The aim is to find the biaxial strain in the (0001) plane at which the density of Si3Ge2C (P3m1) comes to 3.924 g/cm³, within 0.010 g/cm³. Calculations with PBEsol in GPAW are used for this. Runs can be carried out at the following settings only: -4.5, -3, -1.5 and 0 %.

A first run is made at 0 %. It gives 3.828 g/cm³. The value obtained is too low. Physically, stretching a crystal usually lowers its density. The search accordingly proceeds to -3 %, with a result of 4.008 g/cm³. By a linear estimate from the last two runs, the target lies near -1.6 %. The closest available setting, -1.5 %, gives 3.921 g/cm³. Since this is within the tolerance, the search is closed, having taken three runs in total.

A summary of the runs, in the sequence in which they were made, is given below.

```
strain (%)  density (g/cm³)
0                     3.828
-3                    4.008
-1.5                  3.921
```